Among 10 films with (110) faces, a crystal with an electron affinity of 1.614 eV, within 0.100 eV, is sought. Each candidate is calculated in turn with LDA using Quantum ESPRESSO. Prior to these calculations, the structures were relaxed with PBEsol.

The band gap of each candidate is known from earlier calculations and is listed below.

| candidate | crystal structure | film | band gap (eV) |
|---|---|---|---|
| InP(110) | zinc blende | 12.5 Å | 0.95 |
| SnO2(110) | rutile | 16.8 Å | 0.68 |
| ScAlN2(110) | P4/mmm | 12.9 Å | 1.13 |
| Si(110) | diamond | 15.4 Å, H-capped | 0.76 |
| InAs(110) | zinc blende | 12.9 Å | 0.45 |
| CsCl(110) | rock salt | 9.8 Å | 4.18 |
| BN(110) | – | 8 Å, B at the surface | 2.34 |
| HfO2(110) | I4_1/amd | 7.0 Å | 3.37 |
| NaHO(110) | P2_1/m | 9.4 Å | 2.83 |
| PbTe(110) | rock salt | 9.1 Å | 0.77 |

As a guide, earlier data on films with (110) faces show that the electron affinity is mostly smaller for those whose band gap is larger.

1. Candidate 1 is HfO2(110), and the result is 2.848 eV.
2. The result is too high. The next candidate, CsCl(110), has a larger band gap (4.18 eV) and gives 1.579 eV.

This matches the target within the tolerance, so this crystal is the one sought.